Suppose we want the density of In4Sb3N (P-43m) to be 5.8 g/cm³, within 0.1 g/cm³. At which share of In replaced by Al does this happen? We find out through calculations with PBEsol, run in VASP. Only 0, 25, 50, 75 and 100 % are available as settings for the runs, and any answer must be chosen from among them.

A first run at 100 % gives us 4.4 g/cm³. Since the first run sat at the edge of the available settings and its value was too low, all remaining candidates lie on one side. Of these, 75 % comes next, and it gives 4.9 g/cm³. A linear estimate from the last two runs points to roughly 30 %. The nearest setting we can use is 25 %, which gives 5.8 g/cm³. The result lies within the tolerance, which means the search is finished. Reaching 5.8 g/cm³ took three runs.